# Matching a wanted formation energy within a set of crystals that contain tungsten

Which of 14 crystals that contain tungsten has a formation energy of −2.9439 eV/atom, within 0.0400 eV/atom? We calculate the formation energy one candidate at a time with PBE in GPAW. We start from the mean nearest-neighbour distance of each candidate, known from earlier calculations:

<table>
<tr><th>candidate</th><th>mean nearest-neighbour distance (Å)</th></tr>
<tr><td>WAs2 (C2/m)</td><td>2.568</td></tr>
<tr><td>PtW3 (Cu3Au type)</td><td>2.818</td></tr>
<tr><td>TiCoRuW (P4mm)</td><td>2.588</td></tr>
<tr><td>ZrWC (P3m1)</td><td>2.195</td></tr>
<tr><td>W2MoC3 (R32)</td><td>2.200</td></tr>
<tr><td>GaW4Te8 (F-43m)</td><td>2.654</td></tr>
<tr><td>W2MoSi6 (C222)</td><td>2.574</td></tr>
<tr><td>TiAl2W (P4/mmm)</td><td>2.763</td></tr>
<tr><td>Hf3WO8 (Cmmm)</td><td>2.055</td></tr>
<tr><td>NbCo6W (P-6m2)</td><td>2.496</td></tr>
<tr><td>HfTiWN3 (P3m1)</td><td>2.176</td></tr>
<tr><td>WN (WC type)</td><td>2.200</td></tr>
<tr><td>W2C (P-31m)</td><td>2.108</td></tr>
<tr><td>WMo (P2_1/m)</td><td>2.743</td></tr>
</table>

The choice is guided by earlier results for crystals that contain tungsten, where a larger mean nearest-neighbour distance mostly went along with a higher formation energy. We start with PtW3. Its formation energy comes out as 0.0021 eV/atom. That result is too high, so a crystal with a smaller mean nearest-neighbour distance comes next: Hf3WO8, whose mean nearest-neighbour distance is 2.055 Å. It gives −2.9160 eV/atom. The result is close enough to −2.9439 eV/atom, so we have found the crystal we were after.